## Finding the biaxial strain in the (11-20) plane that gives GaMo2C (P6_3/mmc) its target mean nearest-neighbour distance

Task for GaMo2C (P6_3/mmc): tune the biaxial strain in the (11-20) plane until the mean nearest-neighbour distance hits 2.210 Å, within 0.003 Å. All runs use r2SCAN in GPAW. We can run the calculations only at -3.6, -2.4, -1.2 and 0 %.

We begin with 0 %, which yields 2.271 Å. So far the value is too high, and stretching a crystal usually moves its atoms apart. This points to −1.2 % as the next setting. It gives 2.250 Å. Drawing a straight line through the last two points puts the target near −3.5 %. At −3.6 %, the nearest option, we obtain 2.210 Å. That is within the tolerance. The search takes three runs in total.